**Worked example: searching crystals that contain lanthanum for a target band gap**

We are looking for a band gap of 4.0 eV, within 0.2 eV, among 12 crystals that contain lanthanum. The band gap is calculated for one crystal at a time, with PBEsol in VASP 6.6.1.

We start from the formation energy of the candidates, which earlier calculations provide:

```
candidate	formation energy (eV/atom)
La4Sb3 (I-43d)	-1.150
KLaSn2Te6 (P4/mmm)	-0.534
La2Al3Ga3Pd4 (P6/mmm)	-0.825
NaLa2FeO6 (R-3)	-2.503
La2Zr2O7 (Fd-3m)	-3.618
LaFeAs2O6 (R3m)	-1.732
La2AlBO6 (P4/mmm)	-2.956
LaAlO3 (R3)	-3.089
NaLiLa2Sn4O12 (Pm)	-2.247
La2AlGaSe6 (P4/mmm)	-1.024
La3Y (Cu3Au type)	0.009
LaYSiGeO7 (P1)	-2.994
```

For crystals that contain lanthanum, earlier results show the formation energy and the band gap mostly moving in opposite directions, so a higher formation energy suggests a smaller band gap. That guides our choice.

1. The first candidate is NaLa2FeO6. Its band gap comes out as 0.7 eV.
2. Since the result is too low, La2Zr2O7 comes next. Its formation energy of -3.618 eV/atom is lower. The calculation gives 3.9 eV.

That matches the target of 4.0 eV, so the search ends with this crystal.